Among 14 crystals with the half-Heusler structure, one with a shear modulus of 74.1 GPa within 2.0 GPa is sought. Candidates are calculated one after the other with PET-OMat-S using UPET. For each candidate, the formation energy has been determined in previous calculations, as summarised in the table below.

| candidate | formation energy (eV/atom) |
|---|---|
| CoSiGe | -0.255 |
| CdCuSb | 0.004 |
| TiPdGe | -0.619 |
| MgAgSn | -0.170 |
| TaIrSn | -0.503 |
| InCuSn | -0.010 |
| VNiSi | -0.356 |
| NiCuPt | 0.370 |
| CoPtSi | -0.536 |
| MgCuSn | -0.185 |
| TaNiSi | -0.334 |
| VFeBi | 0.236 |
| CoPdSi | -0.405 |
| HfPtSi | -1.016 |

As earlier results for crystals with the half-Heusler structure show, those with a higher formation energy mostly have a lower shear modulus, and this relationship informs the order in which candidates are examined.

As the first candidate, MgAgSn is calculated, yielding a shear modulus of 15.7 GPa. The result is below the target, which points to a crystal with a lower formation energy. For TiPdGe, with a formation energy of -0.619 eV/atom, the value obtained is 55.4 GPa. This value is too low, so a crystal with a lower formation energy is considered next: HfPtSi, whose formation energy is -1.016 eV/atom. It gives 74.3 GPa. The deviation from the target lies within the tolerance. This crystal is accordingly the one sought, found after three runs.